**Search over strain along [111] under uniaxial stress for a target minimum direct gap in Mg2Si (antifluorite)**

To find the strain along [111] under uniaxial stress at which the minimum direct gap of Mg2Si (antifluorite) comes to 2.48 eV within 0.01 eV, we ran r2SCAN calculations in GPAW 26.7.0. Runs were only possible at 0, +0.8, +1.6 and +2.4 %.

Starting at +2.4 %, we obtained 2.19 eV. After the first run at the end of the range gave too low a value, the only settings left were on one side of it. We ran +0.8 % next. The result was 2.43 eV. This moved toward the target without reaching it, so we continued to 0 %. The result was 2.48 eV. With that, the target was met and the search was closed.